# Tuning the band gap of MgWN2 (P6_3/mmc) by share of Mg replaced by Zn

The aim was to find the share of Mg replaced by Zn that brings the band gap of MgWN2 (P6_3/mmc) to 0.389 eV, within 0.040 eV. I calculated it with N12 in VASP. For the structures I relied on a prior relaxation with r2SCAN. Calculations are possible at 0, 25, 50, 75 and 100 % only, and at no other setting.

The first run, at 0 %, gives 1.095 eV. At the extreme setting used first, the result was too high. I therefore turned to the remaining side and ran 50 %, which gives 0.543 eV. A straight line through the last two runs reaches the target at about 64 %. The nearest setting available is 75 %, which gives 0.409 eV. The result meets the target of 0.389 eV within the tolerance, so the search ends after three runs.